We have 10 crystals of space group P-4m2. We want one with an elastic constant C13 of 74.55 GPa, give or take 5.00 GPa. Each candidate is calculated in turn, using SevenNet-l3i5+D3(BJ) in SevenNet.

From earlier calculations, we have the following values of volume per atom.

| candidate | volume per atom (Å³) |
|---|---|
| Al2AsP | 21.4 |
| Hf2NiPtGe2 | 17.8 |
| SiGeS4 | 21.6 |
| Ti2NiPtGe2 | 15.9 |
| InBN2 | 10.1 |
| In2AsP | 27.0 |
| SiSnS4 | 23.1 |
| Ga2AsP | 21.4 |
| Zr2NiPtGe2 | 18.1 |
| TiSiS4 | 21.9 |

Here a rule from crystals of space group P-4m2 helps. As the volume per atom goes up, the elastic constant C13 mostly goes down in these crystals. We choose accordingly.

We begin with InBN2. Its calculated elastic constant C13 is 146.96 GPa. Too high, so the next pick has a larger volume per atom. That is Ti2NiPtGe2, at 15.9 Å³, and it comes out at 148.35 GPa. Ti2NiPtGe2 did not behave as the rule of thumb predicts. Its result lies further from the target. So more than the volume per atom is at play. On to the next step. Since the value exceeds the target, the next candidate should have a larger volume per atom. This is SiGeS4, at 21.6 Å³, which yields 10.97 GPa. A linear estimate from the last two results points to a volume per atom near 19.0 Å³. The closest remaining candidate is Zr2NiPtGe2, with 18.1 Å³. Its result is 130.74 GPa. Above the target, so the next candidate should have a larger volume per atom. Al2AsP, at 21.4 Å³, gives 73.22 GPa. That is our crystal. In total we made five runs.